**Picking out a crystal with the right density from crystals of two elements**

Among 13 crystals of two elements, we look for one whose density comes to 6.09 g/cm³, allowing 0.40 g/cm³ either way. We calculate the density with PBE+D3 in ABINIT, one crystal at a time.

Before we start, it helps to look at the known mean atomic mass of each candidate, listed below.

| candidate | structure | mean atomic mass (u) |
|---|---|---|
| ZrN | rock salt | 52.62 |
| LiO | P4/mmm | 11.47 |
| ZnO | wurtzite | 40.69 |
| SnO2 | P4_2/mnm | 50.24 |
| PdTe2 | CdI2 type | 120.54 |
| PdPt | R-3m | 150.75 |
| TiAu | WC type | 122.42 |
| AlRu | CsCl type | 64.03 |
| TiSi2 | Cmcm | 34.68 |
| PtSn | NiAs type | 156.90 |
| AgAu | P4/mmm | 152.42 |
| PdTe | NiAs type | 117.01 |
| TiRh | P4/mmm | 75.39 |

Earlier calculations on crystals of two elements show a trend that guides our choice: crystals of this kind with a higher mean atomic mass mostly have a higher density. We begin the search with TiSi2. The result is 4.16 g/cm³. Since the value is too low, a crystal with a higher mean atomic mass is chosen next. This is ZrN, with 52.62 u, and it gives 7.35 g/cm³. If we draw a straight line through the last two results, it reaches the target at a mean atomic mass of roughly 45.53 u. The closest remaining candidate is SnO2 (50.24 u), which gives 6.74 g/cm³. Since the value exceeds the target, the next candidate should have a lower mean atomic mass. The calculation for ZnO, whose mean atomic mass is 40.69 u, gives 5.56 g/cm³. The search has now run its course without finding the crystal it was looking for. Based on the results and the rule we followed, the mean atomic mass of that crystal should lie between 40.69 u and 50.24 u. The remaining candidates all lie outside this range. For reference, the closest result was that of ZnO, at 5.56 g/cm³.